Which of the 9 crystals of the NiAs type has a lattice parameter a of 3.90 Å, give or take 0.04 Å? I checked one candidate at a time with PBE calculations in CP2K. The table gives the mean atomic mass, known beforehand, for each candidate.

\begin{tabular}{lr}
\hline
candidate & mean atomic mass (u) \\
\hline
NiSb & 90.23 \\
InSe & 96.90 \\
MnAs & 64.93 \\
NiS & 45.38 \\
TiN & 30.94 \\
ZrN & 52.62 \\
PdSb & 114.09 \\
MnBi & 131.96 \\
CoSi & 43.51 \\
\hline
\end{tabular}

Among crystals of the NiAs type, a higher mean atomic mass has mostly gone with a larger lattice parameter a in earlier results. That steered which candidate I picked next.

Starting with NiS, I got a lattice parameter a of 3.45 Å.

Since the result was too low, I moved to a crystal with a higher mean atomic mass, NiSb (90.23 u), and got 4.01 Å.

Too high, so I picked MnAs, whose mean atomic mass of 64.93 u is lower. Its result was 3.74 Å.

Unfortunately, the search ended without finding it. What the results and the search rule point to is a mean atomic mass between 64.93 u and 90.23 u, and there is no untested candidate left in that range. The closest value was that of NiSb, at 4.01 Å.